Goal: find among 10 crystals with the cubic perovskite structure that contain oxygen a crystal whose bulk modulus is 210 GPa, within 2 GPa. Each candidate was calculated separately with PBEsol in VASP 6.6.1. Earlier calculations had given the mean nearest-neighbour distance for every candidate, as shown in the following table.

| candidate | mean nearest-neighbour distance (Å) |
|---|---|
| SrZrO3 | 2.238 |
| BaTiO3 | 2.151 |
| KBiO3 | 2.284 |
| AlGaO3 | 1.968 |
| CaZrO3 | 2.220 |
| TiBiO3 | 2.123 |
| LaAlO3 | 2.042 |
| YVO3 | 2.041 |
| NbSnO3 | 2.178 |
| BaZrO3 | 2.264 |

We used a trend from earlier results for crystals with the cubic perovskite structure that contain oxygen: those with a larger mean nearest-neighbour distance mostly have a lower bulk modulus.

A first calculation for CaZrO3 gave 167 GPa. This was too low, so a crystal with a smaller mean nearest-neighbour distance came next: TiBiO3, whose mean nearest-neighbour distance is 2.123 Å. It gave 193 GPa. A straight line through the last two results put the target at a mean nearest-neighbour distance of about 2.060 Å. The nearest remaining candidate was LaAlO3 (2.042 Å), which gave 209 GPa. That matched the target of 210 GPa, and no further crystals were checked.